Task: among 13 crystals of three elements, find one with a band gap of 1.9 eV ± 0.2 eV. Each candidate is calculated separately with SCAN in GPAW. Relaxation of the structures had been done earlier, with PBEsol. The table gives the known mean atomic mass of every candidate.

| candidate | mean atomic mass (u) |
|---|---|
| YOs4P12 (Im-3) | 72 |
| CoSiGe (P6_3/mmc) | 53 |
| Si2GeO6 (C2) | 25 |
| TaGaP (P-62m) | 94 |
| MgSb2O6 (P4_2/mnm) | 40 |
| GaInS3 (R3c) | 56 |
| MoSiGe (Pmc2_1) | 66 |
| AlBP2 (P3m1) | 25 |
| YScO3 (P3m1) | 36 |
| Zr2HfO6 (I4/mmm) | 51 |
| Ni2SeS (P-6m2) | 57 |
| BaZn2P2 (I4/mmm) | 66 |
| AlIn2N3 (P3m1) | 50 |

Earlier results for crystals of three elements show that those with a higher mean atomic mass mostly have a smaller band gap. This guides the choice of candidates.

We start with YScO3 and obtain 4.2 eV. The result is above the target. We move to a higher mean atomic mass and take GaInS3 (56 u), which gives 0.8 eV. A straight line through the last two results gives a target mean atomic mass of about 50 u. AlIn2N3, at 50 u, is the closest one left and yields 0.6 eV. With AlIn2N3 the result moved the wrong way, which shows that the mean atomic mass does not account for everything. Since that is too low, MgSb2O6, with a lower mean atomic mass of 40 u, is next. Result: 1.9 eV. The crystal fits the target 1.9 eV. The search is finished.